## Finding the pressure that gives Zr2HfO6 (Immm) a chosen band gap

For Zr2HfO6 (Immm), the band gap should reach 3.43 eV, give or take 0.01 eV. The setting varied is the pressure, and each run uses PBEsol in VASP. Runs are available only at the following settings: 0, 4, 8, 12 and 16 GPa.

The search starts at 16 GPa, which gives 3.53 eV.

A first run at the edge of the range gave too high a value. There is nothing further out to try, so the search moves inward to 8 GPa, which yields 3.47 eV.

A straight line through the last two runs reaches the target at about 2.7 GPa. The nearest available setting is 4 GPa, which gives 3.43 eV.

That is within the tolerance of the target, so the search ends after three runs in total.